Finding the pressure that gives SrGeO3 (cubic perovskite) the mean nearest-neighbour distance I want

Which pressure brings the mean nearest-neighbour distance of SrGeO3 (cubic perovskite) to 2.0301 Å, within 0.0020 Å, can be answered with r2SCAN calculations in VASP, and that is what was done here. We can run the calculation at 0, 5, 10 and 15 GPa and at no other setting.

The first run, at 0 GPa, gives 2.0625 Å. Because pressure usually brings the atoms closer together, a result that is too high points toward 10 GPa. Running that setting gives 2.0306 Å. That meets the target within the tolerance, so we can stop here.